The question is which pressure gives ZnAg2SnS4 (I-4) a minimum direct gap of 1.82 eV, to within 0.01 eV. I answered it with HSE06 calculations in the unnamed code. Runs are only available at 0, 2, 4 and 8 GPa.

A first run at 2 GPa gives 1.72 eV. That falls short, and the direction isn't clear from one run. At 0 GPa I get 1.69 eV.

A straight line through the last two runs reaches the target at about 8.7 GPa. The nearest available setting is 8 GPa, which gives 1.82 eV. That is within the tolerance, so the search stops here.